## Finding the thickness of a hydrogen-capped film with (110) faces that gives SiGe (zinc blende) a target electron affinity

We look for the thickness of a hydrogen-capped film with (110) faces at which SiGe (zinc blende) has an electron affinity of 3.43 eV, within 0.02 eV, and run r2SCAN calculations in the unnamed plane-wave code to find it. Runs exist only at the following settings: 5.9, 9.9, 13.9 and 17.8 Å.

A first run at 17.8 Å returns 3.48 eV.
A value that is too high at the outermost setting leaves only one direction open. The search therefore tries 13.9 Å next and obtains 3.42 eV.
With this result inside the tolerance, the search is complete.